Search among crystals of two elements for a given longitudinal speed of sound

Target: a longitudinal speed of sound of 2.63 km/s within 0.20 km/s. Candidates: 10 crystals of two elements. Calculations: AM05, SIESTA, one at a time.

Values of mean nearest-neighbour distance from earlier calculations are as follows.

```
candidate,structure,mean nearest-neighbour distance (Å)
YAu,CsCl type,3.060
SrHg,CsCl type,3.352
SrTl,CsCl type,3.510
Mg2Si,antifluorite,2.753
GeO2,rutile,1.901
CdSe,wurtzite,2.661
ZrO2,P4_2/nmc,2.079
MoC,rock salt,2.166
InAg3,Cu3Au type,2.948
LaS,rock salt,2.918
```

The choice is guided by earlier results for crystals of two elements, in which those with a larger mean nearest-neighbour distance mostly have a lower longitudinal speed of sound. Run 1, SrHg: 2.99 km/s. Above the target, so the choice moves to a larger mean nearest-neighbour distance. SrTl (3.510 Å) gives 2.69 km/s. The result matches the target 2.63 km/s, so this is the crystal looked for. The search stops after two runs.